Among 12 films with (001) faces, we look for an ionisation energy of 6.4 eV, allowing 0.1 eV. Candidates are calculated one after another with PBEsol in VASP. We start from the mean nearest-neighbour distance of the candidates, as found in earlier calculations.

```
candidate	crystal structure	film	mean nearest-neighbour distance (Å)
ScN(001)	rock salt	6.7 Å	2.182
CoSbS(001)	P2_13	5.8 Å	2.251
ScGaO3(001)	Pnma	5.0 Å	1.929
Sc3Ga2N5(001)	C2/m	9.8 Å	2.023
NaSbO2(001)	C2/c	8.7 Å	2.057
ScInN2(001)	I4_1/amd	9.1 Å	2.211
ScInO3(001)	C2/m	19.7 Å	2.069
Si2Te3O10(001)	–	9 Å, Si at the surface	1.724
CsCl(001)	rock salt	10.4 Å	3.419
ZrO2(001)	–	8 Å, Zr at the surface	2.006
NaMgSb(001)	P4/nmm	7.6 Å	3.059
Sc3In2N5(001)	–	11 Å, In at the surface	2.230
```

We are guided by a trend from earlier results for films with (001) faces: a larger mean nearest-neighbour distance mostly comes with a lower ionisation energy. Starting with ScN(001), we obtain an ionisation energy of 3.5 eV. The value is too low, and Si2Te3O10(001), having a smaller mean nearest-neighbour distance of 1.724 Å, is therefore examined. It gives 6.4 eV. That matches the target of 6.4 eV, so this is the crystal sought.